Which of 14 crystals of space group R-3m has a Young's modulus of 67.2 GPa, within 10.0 GPa? Calculations in UPET with PET-OMat-S answer this, one candidate after another.

The table below gives the volume per atom for each candidate. These values come from earlier calculations.

| candidate | volume per atom (Å³) |
|---|---|
| AuSbO2 | 17.75 |
| CoNi2Ru | 11.77 |
| VCr4N5 | 8.79 |
| CoNiGe4 | 15.27 |
| Mn2Fe3Co3 | 11.45 |
| ZnSnS2 | 20.62 |
| GdYBi2 | 32.36 |
| Pb5TeSe2S2 | 29.80 |
| CsK3Cl4 | 35.23 |
| Zr2BC | 13.83 |
| Y2CN | 15.61 |
| TaVC2 | 10.19 |
| Nb7Fe6 | 14.80 |
| Ir4SiGe | 15.65 |

For crystals of space group R-3m, earlier results link volume per atom and Young's modulus. When the volume per atom is larger, the Young's modulus is mostly lower. This guides the search.

The first crystal tried is VCr4N5. The result is 312.7 GPa. This result is too high. A crystal with a larger volume per atom is tried next. That is Pb5TeSe2S2, with a volume per atom of 29.80 Å³. It gives 60.1 GPa. This value is close enough to 67.2 GPa. The search is complete after two runs.